## FeCoNi2 (P4mm): choosing the share of Ni replaced by Pt to obtain a given lattice parameter a

The question is at which share of Ni replaced by Pt the lattice parameter a of FeCoNi2 (P4mm) reaches 2.51 Å, to within 0.01 Å. Calculations with VASP 6.6.1 at the PBEsol level are used to answer it. Calculations are, however, available only at 0, 25, 50, 75 and 100 %, so the answer must be drawn from these settings alone.

A first calculation at 50 % produces 2.55 Å. The result lies above the target, but one run cannot indicate the direction to move. A second run at 75 % gives 2.63 Å. The change moved the value away from the target, and 25 %, on the opposite side, is tried next. This yields 2.51 Å. The result lies within the tolerance, so no further runs are needed.

The runs described above are listed in the table below, in the order in which they were carried out.

| share replaced (%) | a (Å) |
|---|---|
| 50 | 2.55 |
| 75 | 2.63 |
| 25 | 2.51 |